# Finding the strain along the line at right angles to a shortest lattice vector under uniaxial stress that gives ZrPtS4 (single layer) a chosen electron affinity

Suppose we need the electron affinity of ZrPtS4 (single layer) to be 5.487 eV, within 0.004 eV. We find the strain along the line at right angles to a shortest lattice vector under uniaxial stress that achieves this by calculating with LDA in GPAW at one setting after another. Before these calculations, the structures had been relaxed with another method, PBEsol. The available settings are -2, -1, 0, +1 and +2 %. Any answer therefore has to be one of these values.

Our first calculation is at 0 %. The result is 5.440 eV. The value is too low so far. Since one result says nothing about the direction, we try a second setting, +1 %, and obtain 5.462 eV. Drawing a straight line through the last two results, we expect the target near +2.1 %. We take the closest setting we can, +2 %, and get 5.486 eV. This meets the target: at +2 %, the value is 5.486 eV. The search took three runs.

The next table gathers the runs from this section in the sequence in which they were done.

```
strain (%)  electron affinity (eV)
0                            5.440
1                            5.462
2                            5.486
```